# Reaching a target density for Co2IrRu (C2/m) by varying the strain along [010] under uniaxial stress

We look for the strain along [010] under uniaxial stress that brings the density of Co2IrRu (C2/m) to 13.395 g/cm³, with a tolerance of 0.010 g/cm³. The calculations use PET-OMat-S as implemented in UPET 0.3.1. Runs are only possible at the following settings: -1.6, -0.8, 0, +0.8 and +1.6 %.

The search begins at -0.8 %, with a result of 13.578 g/cm³. So far the value is too high. Since stretching a crystal usually lowers its density, the next run moves to the side that this points to, with 0 %, and gives 13.514 g/cm³.

A linear estimate from the last two results puts the target near +1.49 %. We therefore run at +1.6 %, the closest available setting, and obtain 13.390 g/cm³. This meets the tolerance, and the search ends here, having taken three runs in total.